Target: electron affinity of AlSe (C2/m) equal to 3.45 eV (tolerance 0.01 eV). Varied: number of layers. Method: r2SCAN+D3(BJ), VASP. Runs exist for 1, 2, 3 and 5 layers only. Other settings are not covered.

Run 1: 2 layers, result 3.42 eV. Since the result falls short of the target and one run cannot show the trend, 5 layers is tried next. Result: 3.47 eV. The results at 2 layers and 5 layers enclose the target. A run at 3 layers, between the two, gives 3.45 eV. That lies within the tolerance, so no further runs are made.